Finding the biaxial strain in the (0001) plane that gives SnSe2 (CdI2 type) the right band gap

The aim here is to find the biaxial strain in the (0001) plane at which the band gap of SnSe2 (CdI2 type) reaches 0.40 eV, within 0.01 eV. Calculations with PBE+D3(BJ) in VASP provide the answer. Runs are available at -1, 0, +1 and +2 % and at no other settings.

The first run, at 0 %, gives 0.33 eV.

Since the value is too low and the direction is not yet known, a second run is made at +1 %. It yields 0.24 eV.

On a linear estimate, the target lies at about -0.8 %. The nearest setting that can be used is -1 %, and it gives 0.40 eV.

This result is close enough to the target of 0.40 eV, and the search stops.